Here the goal is a density of 6.571 g/cm³ for LaTaSe4 (Cmc2_1), within 0.010 g/cm³, and the setting to vary is pressure. All runs use PET-OMat-S in UPET. The available runs are at 0, 0.5, 1 and 1.5 GPa, and computing at any other setting was not possible.

At 1 GPa, the first calculation comes out at 6.723 g/cm³. Here the physics helps: pressure raises the density. With the current value too high, the search moves to 0 GPa, giving 6.575 g/cm³. That is within tolerance of the target, so the search stops here.